The question addressed here is which of 17 films with (100) faces has a minimum direct gap of 5.45 eV, within 0.20 eV. The minimum direct gap is calculated with r2SCAN in VASP 6.6.1, one candidate at a time. Earlier calculations provide the mean nearest-neighbour distance for each candidate, as given in the following table.

| candidate | crystal structure | film | mean nearest-neighbour distance (Å) |
|---|---|---|---|
| BeO(100) | P4_2/mnm | 11.5 Å | 1.579 |
| Al2GaAs3(100) | Imm2 | 12.1 Å | 2.437 |
| Mg5Te3Se2(100) | C2/m | 18.3 Å | 2.738 |
| Cd5TeSe2S2(100) | I-4m2 | 6.5 Å | 2.580 |
| CdCu2GeSe4(100) | I-42m | 5.7 Å | 2.338 |
| AlGa2Sb3(100) | I-4m2 | 4.4 Å | 2.609 |
| ZrGeO4(100) | Cmmm | 13.1 Å | 1.907 |
| Al2BAsP2(100) | I-4m2 | 7.3 Å | 2.181 |
| HfSnO4(100) | Cmmm | 13.5 Å | 2.020 |
| Hg3Te2Se(100) | I-4m2 | 9.0 Å | 2.701 |
| Al4InSb4P(100) | I-4 | 14.4 Å | 2.575 |
| K2S3(100) | Cmc2_1 | 3.6 Å | 2.453 |
| HfGeO4(100) | Cmmm | 9.7 Å | 1.899 |
| In3Sb2As(100) | I-4m2 | 9.0 Å | 2.734 |
| CO2(100) | P4_12_12 | 8.1 Å | 1.306 |
| Pb5SeS4(100) | C2/m | 6.2 Å | 2.727 |
| CsCSN(100) | Pnma | 15.9 Å | 1.791 |

Within films with (100) faces, earlier results show a smaller minimum direct gap mostly accompanying a larger mean nearest-neighbour distance, which guides the selection. For Al2BAsP2(100), the first candidate, the calculated minimum direct gap is 1.06 eV. As the value falls short of the target, the next candidate is chosen with a smaller mean nearest-neighbour distance. This is CO2(100) (1.306 Å), which yields 5.38 eV. Having reached the target after two runs, the search ends with this crystal.